The search covers 8 indium-doped crystals. Target: a substitution energy of 6.6 eV, within 0.2 eV. Each candidate is calculated in turn, with PBEsol in the unnamed code. Earlier calculations supply the change in volume per atom for each candidate. The table below gives them.

```
candidate   crystal structure                      defect  change in volume (%)
MnRhSb           half-Heusler  In-doped, cell of 24 atoms                   0.6
MgHg4Te5                I-4m2  In-doped, cell of 30 atoms                   1.1
W3Si5Ge                  Fmm2  In-doped, cell of 27 atoms                   2.4
NiPt3Si3Ge                 Pm  In-doped, cell of 32 atoms                   1.8
Zn2Cd2SeS3                R3m  In-doped, cell of 32 atoms                   1.2
Si7Ge                      R3  In-doped, cell of 32 atoms                   1.1
Sr2TiFeO6              P4/mmm  In-doped, cell of 40 atoms                   2.4
NaTi2BiO6                  R3  In-doped, cell of 40 atoms                   2.6
```

For indium-doped crystals, change in volume per atom and substitution energy tend to rise together. Earlier results show a larger change in volume per atom mostly paired with a higher substitution energy. This steers the choice.

Candidate one is In-doped W3Si5Ge. Result: 2.3 eV.

The result falls short of the target. So the search moves to a larger change in volume per atom, picking In-doped NaTi2BiO6 (2.6 %). The result is 6.6 eV.

This crystal fits the requirement. No further candidates are needed.